We searched 10 crystals of space group I4_1/amd that contain germanium for a net spin moment per atom outside the frozen 4f shells of 0.98 μB (within 0.06 μB). The net spin moment per atom outside the frozen 4f shells of each candidate was computed in turn with PBE in VASP 6.6.1. For reference, the table below lists the volume per atom of each candidate, taken from earlier calculations.

```
candidate   volume per atom (Å³)
PrCo9Ge2                    13.0
TbNi9Ge2                    12.7
ErCo9Ge2                    12.6
DyMn9Ge2                    13.1
HoMn9Ge2                    13.0
NdCo9Ge2                    12.9
TmFe8CoGe2                  13.3
ErFe9Ge2                    13.3
PrMnCo8Ge2                  13.2
ErNi9Ge2                    12.6
```

Among crystals of space group I4_1/amd that contain germanium, a larger volume per atom has mostly gone together with a larger net spin moment per atom outside the frozen 4f shells in earlier results. This trend guides which candidate we try next. We begin with TmFe8CoGe2, whose net spin moment per atom outside the frozen 4f shells comes out at 1.49 μB. To bring the result down, we pick a crystal with a smaller volume per atom, namely PrCo9Ge2 (13.0 Å³), and obtain 0.83 μB. From a linear estimate based on the last two results, the target corresponds to a volume per atom near 13.1 Å³. The closest remaining candidate is DyMn9Ge2 (13.1 Å³), which yields 0.69 μB. Contrary to the rule of thumb, DyMn9Ge2 takes us further from the target. The volume per atom evidently does not decide everything, and the search goes on. Since the value is too low, the next candidate should have a larger volume per atom. We chose PrMnCo8Ge2, with 13.2 Å³, and found 1.01 μB. The result falls within the tolerance, so this is the crystal the search was after.